We determine, through calculations with MACE-MPA-0+D3(BJ) in MACE 0.3.16, the strain along [0001] under uniaxial stress at which the uniaxial stress of BN (wurtzite) equals -33.13 GPa within 3.00 GPa. Runs were possible at -3, -1.5, +1.5 and +3 % and at no other settings, which limits the question to these points.

At +1.5 %, the initial run gives 14.09 GPa.

The value so far was too high. Because more stretching needs more tensile stress, the next run used -3 %, which gave -33.62 GPa.

That is close enough to the target of -33.13 GPa, and the search is complete after two runs.